### Finding the biaxial strain in the (100) plane that gives WMoSeS3 (Cm) the wanted density

Here's the question: at which biaxial strain in the (100) plane does the density of WMoSeS3 (Cm) reach 6.821 g/cm³, to within 0.010 g/cm³? We answer it with r2SCAN+D3(BJ) calculations in VASP. Here the choice is fixed in advance: a run is possible at -0.75, 0, +0.75 and +1.5 % and at no other setting.

Starting with 0 %, the result is 6.781 g/cm³.

We are too low at this point. The physics helps here: stretching a crystal usually lowers its density. So we move to -0.75 %, and that gives 6.855 g/cm³. No available setting works. The target of 6.821 g/cm³ lies between the results for -0.75 % and 0 %, two neighbouring settings, yet both miss the tolerance. Of the two, -0.75 % is closest with 6.855 g/cm³. Drawing a line between them, we would hit the target near -0.41 %.